We want to find the biaxial strain in the (001) plane at which BaS (rock salt) has a strain normal to the plane of 0.149 %, give or take 0.030 %. To do so, we run calculations with r2SCAN+D3(BJ) in GPAW 26.7.0. The calculations can only be carried out at a fixed set of settings, namely -1, -0.5, +0.5 and +1 %.

The first run, at +0.5 %, gives −0.151 %. It is known that a crystal that is stretched in a plane usually gets thinner across it. Because the result obtained so far is too low, the next run uses −1 %, and it yields 0.311 %. A straight line through the last two runs reaches the target at about −0.47 %. The nearest available setting is −0.5 %, which gives 0.155 %. With this, the target of 0.149 % is met within the tolerance, and no further runs are needed.

Taken together, the runs described above look like this, listed in the order they were performed.

```
strain (%)  normal strain (%)
0.5                    −0.151
−1                      0.311
−0.5                    0.155
```